**Which of the crystals of space group P4/mmm has the wanted entropy at 298 K**

This search goes through 12 crystals of space group P4/mmm to find one with an entropy at 298 K of 39.05 J/(K·mol of atoms) within 0.90 J/(K·mol of atoms). Candidates are calculated one by one using PBEsol in VASP 6.6.1.

Earlier calculations give the volume per atom for each of the candidates, as listed below.

```
candidate  volume per atom (Å³)
TiRu6W                     13.9
ZrHfC2                     12.5
RbKCl2                     32.9
Y2SeS                      21.7
VPd                        13.6
AgRu3                      14.2
KCu4S3                     16.7
CuIr                       12.9
YPbS2                      23.1
TiZnIr2                    13.9
HfTiCN                     10.7
TiTa3C4                    10.7
```

For crystals of space group P4/mmm, earlier results suggest that the volume per atom and the entropy at 298 K rise together: a larger volume per atom mostly means a higher entropy at 298 K. The choice of candidate follows this rule. Our first candidate, RbKCl2, gives an entropy at 298 K of 45.03 J/(K·mol of atoms). That is too high, so we move to a crystal with a smaller volume per atom: YPbS2, at 23.1 Å³. It gives 39.38 J/(K·mol of atoms). This crystal meets the target of 39.05 J/(K·mol of atoms) within the tolerance, so we stop after two runs.